Selection among crystals that contain oxygen by formation energy

A crystal is sought among 11 crystals that contain oxygen whose formation energy lies within 0.08 eV/atom of −0.33 eV/atom. The candidates are calculated in turn with PBE+D4, run in VASP. Values of volume per atom, known from earlier calculations, are as follows for each candidate.

| candidate | structure | volume per atom (Å³) |
|---|---|---|
| Na6Se2ClO8F | Fm-3m | 15.742 |
| NaSr3SbO6 | R-3c | 14.727 |
| NaAuO | Cmme | 18.675 |
| InAuO | Cmme | 20.277 |
| AgAuO | Cmme | 17.525 |
| Na2Sr6BiSbO12 | R-3 | 15.128 |
| BiClO | P4/nmm | 18.614 |
| Li2MgO2 | P-3m1 | 8.550 |
| Na6Te2ClO8F | Fm-3m | 17.442 |
| MgZnH4O4 | C2/m | 8.033 |
| MgH2O2 | P-3m1 | 7.998 |

The choice is guided by a trend seen in earlier results for crystals that contain oxygen: where the volume per atom is larger, the formation energy is mostly higher.

1. The calculation for NaAuO, the first candidate, gives a formation energy of −0.72 eV/atom.
2. A candidate with a larger volume per atom should bring the value up. The next one is InAuO, whose volume per atom is 20.277 Å³, and it gives −0.28 eV/atom.

Since this value is within the tolerance of the target, the crystal is the one sought, found after two runs.